We sought, among 16 crystals that contain tellurium, a crystal with a formation energy of −0.18 eV/atom to within 0.02 eV/atom. Candidates were calculated one after another with PBE+D3 using VASP.

Earlier calculations provide the mean nearest-neighbour distance for all candidates, as summarised below.

| candidate | structure | mean nearest-neighbour distance (Å) |
|---|---|---|
| Ga2TeSe | P-6m2 | 2.52 |
| Ga3Te4 | Fd-3m | 2.73 |
| Al4TeSeS2 | P3m1 | 2.45 |
| ZnCd2Hg2Te5 | Imm2 | 2.78 |
| In4TeSe2S | P3m1 | 2.69 |
| Al4TeSe2S | P3m1 | 2.48 |
| In4Te2SeS | P3m1 | 2.73 |
| MgTe | rock salt | 2.96 |
| In3Te4 | Fd-3m | 2.90 |
| AgInTe2 | R3m | 2.76 |
| Al3Te4 | Fd-3m | 2.71 |
| In4TeSeS2 | P3m1 | 2.66 |
| Ga4Te2SeS | P3m1 | 2.50 |
| Ga4TeSeS2 | P3m1 | 2.45 |
| BiSbTe3 | R3m | 3.08 |
| LiSbTe2 | R-3m | 3.01 |

Earlier results for crystals that contain tellurium show that those with a larger mean nearest-neighbour distance mostly have a higher formation energy. This trend was used to guide the choice among the candidates.

The calculation for Ga2TeSe, taken first, gives −0.45 eV/atom. The value lies below the target. The next candidate, ZnCd2Hg2Te5, has a larger mean nearest-neighbour distance of 2.78 Å and gives −0.28 eV/atom. Linear estimation from the two most recent results points to a mean nearest-neighbour distance of about 2.93 Å. Among the remaining crystals, MgTe, with 2.96 Å, is closest and gave −0.86 eV/atom. Contrary to the rule of thumb, the result for MgTe moved away from the target, indicating that the mean nearest-neighbour distance is not the only factor. Since the result is too low, BiSbTe3, whose mean nearest-neighbour distance is larger at 3.08 Å, was calculated next, giving −0.18 eV/atom. As this value matches the target within the tolerance, the search ends with this crystal, after four runs in total.